We looked for a crystal among 10 crystals of space group P-4m2 whose volume per atom is 21.9 Å³, within 0.8 Å³, calculating one candidate at a time using PBE in VASP 6.6.1. We already know the mean atomic mass for all candidates, as shown below.

```
candidate    mean atomic mass (u)
Hf3GeO8                     61.34
Ba2Hf2H3N3                  67.67
Ti2NiPtSi2                  67.61
FeCo3Pt3Mo                 114.23
AlIn2TlSb4                 118.51
SrCa3Hg2Sn2                105.81
Al6BiSb5                    81.64
CuHgH2O2                    49.69
ZrW3O8                      64.23
HfSnS4                      70.91
```

The choice is guided by earlier results for crystals of space group P-4m2. In these, crystals with a higher mean atomic mass mostly also have a larger volume per atom.

Starting with ZrW3O8, the calculated volume per atom is 12.1 Å³.

That is too low, so a crystal with a higher mean atomic mass comes next: Al6BiSb5, with a mean atomic mass of 81.64 u. It gives 30.7 Å³.

A straight-line estimate through the last two results lands at a mean atomic mass of about 73.40 u. Since HfSnS4, at 70.91 u, is closest among the rest, it was run next and gave 21.9 Å³.

That settles it. This crystal is the one looked for, after three runs in total.